Here we look for a strain along [0001] under uniaxial stress that brings the volume per atom of LiVO2 (R-3m) to 8.06 Å³. The tolerance is 0.01 Å³. The runs use PBEsol in VASP 6.6.1. Keep the available settings in mind. They are -3, -2, -1 and 0 %, and nothing in between.

The first try is at 0 %, and it gives 8.21 Å³. With the value too high, we look to what we know: stretching a crystal usually gives it more volume. This points to −2 %, which gives 8.11 Å³.

Using a straight line through the last two runs, we expect the target near −3.0 %. The closest setting is −3 %, and it gives 8.06 Å³. This is close enough to the target of 8.06 Å³, and we stop after three runs.